How I found the pressure for a chosen lattice thermal conductivity at 300 K in ZnSiN2 (R-3m)

Here the goal is a lattice thermal conductivity at 300 K of 15.62 W/(m K) for ZnSiN2 (R-3m), to within 0.20 W/(m K), by adjusting the pressure. I did the calculations with PET-OMat-S+D3(BJ) in UPET 0.3.1. Keep in mind that I can only compute at 0, 2, 4, 6 and 8 GPa.

My first run was at 0 GPa, which gives 12.95 W/(m K).

A run at one limit of the range gave a value that is too low. The search can only move inward from there. Next comes 4 GPa, with a result of 15.00 W/(m K).

Fitting a straight line to the last two points puts the target near 5.2 GPa, so I ran the closest available setting, 6 GPa, and got 16.00 W/(m K).

The target of 15.62 W/(m K) lies between the results for 4 GPa and 6 GPa, which are neighbouring settings, but neither result is within the tolerance. The closer one is 6 GPa, with 16.00 W/(m K). A straight line between the two results reaches the target at about 5.2 GPa.